Goal: find the strain along [100] under uniaxial stress at which the uniaxial stress of Sn4Se3S5 (Cm) is -0.97 GPa, give or take 0.09 GPa. The calculations are done with MACE-MPA-0 in MACE. Only a fixed set of settings is available for runs, namely -1.6, -0.8, +0.8 and +1.6 %.

The first run, at -0.8 %, gives -0.44 GPa.

We know that more stretching needs more tensile stress. With the current value too high, that points toward -1.6 %, which comes out at -0.91 GPa. With that, the result is inside the tolerance and no further runs are needed.